The uniaxial stress of SrNb2PbO6 (P4/mmm) as a function of strain along [001] under uniaxial stress

At which strain along [001] under uniaxial stress does the uniaxial stress of SrNb2PbO6 (P4/mmm) reach -6.505 GPa, within 0.600 GPa? Calculations with PET-MAD-S 1.6 in UPET are used to answer this. Calculations are available at -2, -1, +1 and +2 % and at no other settings.

The first run, at +2 %, gives 5.472 GPa. The value so far is too high. Since more stretching needs more tensile stress, the next setting is -1 %, which gives -3.197 GPa. According to a straight line through the two most recent results, the target lies at about -2.1 %. Since the nearest setting available is -2 %, the next run is made there and gives -6.824 GPa. Here the result agrees with the target of -6.505 GPa to within the tolerance, and the search closes after three runs.